**Searching single layers for a given effective electron mass**

The task is to find, among 10 single layers, one whose effective electron mass is 0.235 mₑ to within 0.010 mₑ. Each candidate is calculated separately with PBEsol in FLEUR. The structures used here come from an earlier relaxation with r2SCAN.

We begin from earlier calculations, which give the following band gap for the candidates.

```
candidate  band gap (eV)
Ga2TeSe            1.235
GaInTe2            1.278
GaInS2             1.827
Al2TeSe            1.607
In2TeSe            1.121
GaInSe2            1.459
GaN                2.312
CdI2               2.434
ScGeBiSe4          0.963
CdCl2              3.890
```

Earlier results for single layers show that those with a larger band gap mostly have a larger effective electron mass. This guides the choice.

1. First, GaInSe2 is calculated. The result is 0.153 mₑ.
2. The result is below the target. We therefore turn to a crystal with a larger band gap, namely GaInS2 (1.827 eV), and obtain 0.210 mₑ.
3. The linear estimate from the last two results is a band gap of about 1.988 eV. Of the crystals left, GaN, at 2.312 eV, is nearest, and it gives 0.241 mₑ.

The search is therefore complete after three runs, and this crystal is the answer.